Selecting among crystals of two elements by onset of strong absorption

Using r2SCAN+D3(BJ) in VASP, the onset of strong absorption was computed candidate by candidate to find, among 12 crystals of two elements, one at 8.9 eV within 0.3 eV. Earlier calculations had provided the band gap for every candidate, as summarised in the following table.

| candidate | band gap (eV) |
|---|---|
| SnS2 (P6_3mc) | 1.587 |
| SnS2 (P6_3/mmc) | 0.452 |
| MoSe2 (P6_3/mmc) | 0.965 |
| CO2 (Cmce) | 7.215 |
| SiO2 (CdI2 type) | 7.203 |
| RuO4 (C2/c) | 2.581 |
| ZrS2 (CdI2 type) | 1.166 |
| AuCl3 (P2_1/c) | 1.392 |
| ZrS2 (P6_3/mmc) | 0.273 |
| SiS2 (CdI2 type) | 1.736 |
| Se2C (Cmce) | 2.100 |
| HfS2 (P6_3/mmc) | 0.422 |

Candidates were chosen according to earlier findings for crystals of two elements, in which a larger band gap mostly accompanied a higher onset of strong absorption.

1. First, 4.1 eV was obtained for SiS2.
2. This result was too low, so a crystal with a larger band gap was taken next: SiO2, with 7.203 eV, gave 8.7 eV.

This crystal was therefore identified as the one sought, and the search ended after two runs.